Which of 16 films that contain scandium has a density of states near the Fermi level of 0.37 states/eV per atom, within 0.07 states/eV per atom? We calculate the density of states near the Fermi level with PBEsol in the unnamed plane-wave code, one candidate after another.

The table below collects the mean nearest-neighbour distance of every candidate from earlier calculations.

| candidate | crystal structure | film | mean nearest-neighbour distance (Å) |
|---|---|---|---|
| LiSc(100) | P4/nmm | 9.6 Å | 2.970 |
| ScCuSi(10-10) | P-62m | 21.9 Å | 2.532 |
| La2Lu3Sc(11-20) | – | 11 Å, Sc at the surface | 3.338 |
| La3Sc(100) | Imm2 | 5.4 Å | 3.305 |
| MgSc(110) | CsCl type | 15.1 Å | 3.060 |
| LaScSb(100) | I4/mmm | 9.0 Å | 3.085 |
| Y5Sc10Au3Te12(001) | – | 9 Å, Sc at the surface | 2.836 |
| ScPd7As2(100) | I4/mmm | 8.0 Å | 2.513 |
| ScHfCu2(110) | P4/mmm | 6.8 Å | 2.678 |
| Y4ScAs5(100) | I4/m | 9.0 Å | 2.735 |
| MgSc2Cu3Si3(10-10) | – | 11 Å, Mg at the surface | 2.525 |
| Sc2AlSi2(100) | P4/mbm | 13.1 Å | 2.539 |
| La2Sc4Pt9Si6(010) | – | 13 Å, La at the surface | 2.529 |
| Sc5NiAg4(110) | – | 9 Å, Ag at the surface | 2.735 |
| ScN(001) | rock salt | 8.9 Å | 2.171 |
| ScP(11-20) | P6_3/mmc | 9.2 Å | 2.556 |

Earlier results establish a rule that holds for films that contain scandium: the mean nearest-neighbour distance and the density of states near the Fermi level mostly rise together. This rule steers the search. For the first candidate, MgSc(110), the calculation yields 1.39 states/eV per atom. The value exceeds the target, so we move to Sc2AlSi2(100), whose mean nearest-neighbour distance of 2.539 Å is smaller. It gives 0.47 states/eV per atom. Drawing a straight line through the two latest results, we expect the target at a mean nearest-neighbour distance of about 2.482 Å. We take ScPd7As2(100), at 2.513 Å the closest left, and obtain 0.41 states/eV per atom. This crystal is the one the search looks for, so it ends here.